Finding the pressure at which ZrHfMo4 (F-43m) reaches a target lattice parameter a

Using PBEsol in VASP 6.6.1, I look for the pressure at which ZrHfMo4 (F-43m) reaches a lattice parameter a of 7.36 Å, within 0.01 Å. Available settings: 0, 5, 10 and 15 GPa. Calculations at other settings are not possible.

At 0 GPa, the result is 7.51 Å.

So far the result is too high. Because pressure usually shortens the lattice parameters, the next run used 5 GPa. It gives 7.46 Å.

A straight line through the last two runs reaches the target at about 15.0 GPa. The nearest available setting is 15 GPa, which gives 7.36 Å.

This meets the target within the tolerance, which ends the search after three runs.